# Finding the biaxial strain in the (0001) plane at which SiC (P6_3mc) reaches a given band gap

Consider SiC (P6_3mc). Calculations with PBEsol in VASP 6.6.1 are used to find the biaxial strain in the (0001) plane at which its band gap equals 2.007 eV, to within 0.020 eV. We are restricted to the settings -3.6, -2.4, -1.2 and 0 %, and no other runs can be performed.

At 0 %, the starting point, the result is 2.109 eV.
The value from the first run, made at an extreme setting, is too high. Because no setting lies further out on that side, the search must turn toward the others, and the next run, with −2.4 %, gives 1.899 eV.
From a linear estimate through the last two runs, the target should lie near −1.2 %. The closest setting on offer is −1.2 %, which gives 2.017 eV.
That is close enough to 2.007 eV to meet the tolerance, and the search is therefore finished.